Searching crystals that contain gallium for a given band gap

Problem: which of the 14 crystals that contain gallium has a band gap of 2.83 eV, to within 0.10 eV? The band gap is calculated with HSE06@PBE in GPAW, one candidate at a time. The crystal structures had previously been relaxed with PBEsol.

The candidates are listed below with their mean atomic mass, which is known beforehand.

```
candidate    structure  mean atomic mass (u)
AlGa5As3P3        Pmm2                    58
Ga2AsCl         Pmn2_1                    62
Al2Ga9InN12         Cm                    40
Ga4GeO8           C2/m                    37
Al2GaSb3            Cc                    81
Al3GaSb3P           Cm                    68
Al3Ga2InAs6         Pm                    65
AlGa2SbAs2          C2                    73
Ga3InAs2P2          Cm                    67
BaCaGa4O8         Imm2                    42
AlGa7Sb8          Pmm2                    93
AlGa2Sb3          Imm2                    89
Ga3InCd2O8        R-3m                    48
Al3GaSb4            Cm                    80
```

Among crystals that contain gallium, a higher mean atomic mass has mostly gone with a smaller band gap in earlier results, and we use this to choose. First, Ga2AsCl: 1.47 eV. The result is too low, so a crystal with a lower mean atomic mass comes next: BaCaGa4O8, with a mean atomic mass of 42 u. It gives 4.90 eV. From the last two results, a straight line places the target at about 54 u in mean atomic mass. We take AlGa5As3P3 (58 u) and obtain 2.03 eV. A linear estimate from the last two results gives a mean atomic mass of roughly 54 u. The closest remaining candidate is Ga3InCd2O8, at 48 u, which gives 2.87 eV. The result agrees with the target of 2.83 eV within the tolerance, so this is the crystal sought.